**Finding the right biaxial strain in the (010) plane for a target volume per atom of TiMo2 (Fmmm)**

We want to find the biaxial strain in the (010) plane at which TiMo2 (Fmmm) has a volume per atom of 16.04 Å³, to within 0.01 Å³. The calculations use MACE-MPA-0 in MACE. Calculations can be done at 0, +0.5, +1 and +1.5 % and at no other settings.

A first run at 0 % comes out at 15.83 Å³.

The current value is too low. From physics, stretching a crystal usually gives it more volume, so the search moves on to +1 %. The result is 15.97 Å³.

Drawing a straight line through the last two results, we expect the target at about +1.50 %. At +1.5 %, the nearest setting we can use, the result is 16.04 Å³.

That meets the target, so we stop after three runs.